# Finding the pressure that gives Pb2SeS (P4/mmm) a wanted lattice parameter c

Here we search for the pressure that gives Pb2SeS (P4/mmm) a lattice parameter c of 5.9397 Å, within 0.0060 Å, using PBEsol in VASP. Keep in mind that runs can be done at 0, 1, 2, 3 and 4 GPa and nowhere in between.

At 0 GPa, the first result is 6.0043 Å. The current value is too high. Since pressure usually shortens the lattice parameters, we choose 2 GPa, and the result is 5.9391 Å. This is within the tolerance, so the search stops here. For exactly 5.9397 Å, interpolation between the runs gives about 1.98 GPa.